Reaching a target mean nearest-neighbour distance in ScAlO3 (C2/m) by varying the biaxial strain in the (001) plane

Which biaxial strain in the (001) plane gives ScAlO3 (C2/m) a mean nearest-neighbour distance of 1.8439 Å, within 0.0007 Å? We find out by calculation with MACE-MPA-0 in MACE. Runs are available only at -1.6, -0.8, 0, +0.8 and +1.6 %.

The search starts at 0 %, which gives 1.8408 Å. At this point the value is too low. A known fact helps here: stretching a crystal usually moves its atoms apart. It points the search toward +1.6 %. The value for +1.6 % is 1.8476 Å. The last two runs define a straight line. That line hits the target at roughly +0.73 %. The run at +0.8 %, the nearest setting, gives 1.8442 Å. That result is close enough to the target of 1.8439 Å. The search stops here.